We search 8 crystals of the CdI2 type for a volume per atom of 18.071 Å³, within 0.300 Å³, running vdW-DF-cx in VASP for one candidate at a time.

The mean atomic mass of each candidate is already known and listed below:

```
candidate  mean atomic mass (u)
SiSe2                     62.01
HfSe2                    112.14
SnSe2                     92.22
PtSe2                    117.67
SiO2                      20.03
ZrS2                      51.78
ZrSe2                     83.06
SiS2                      30.74
```

The choice is guided by earlier results for crystals of the CdI2 type, where a higher mean atomic mass mostly went along with a larger volume per atom.

We start with HfSe2. Its volume per atom comes out as 24.341 Å³. That result is too high, so a crystal with a lower mean atomic mass comes next: SiSe2, whose mean atomic mass is 62.01 u. It gives 21.323 Å³. The last value is too high. A lower mean atomic mass points to SiS2, at 30.74 u, which gives 18.004 Å³. The result is close enough to 18.071 Å³, so we have found the crystal we were after.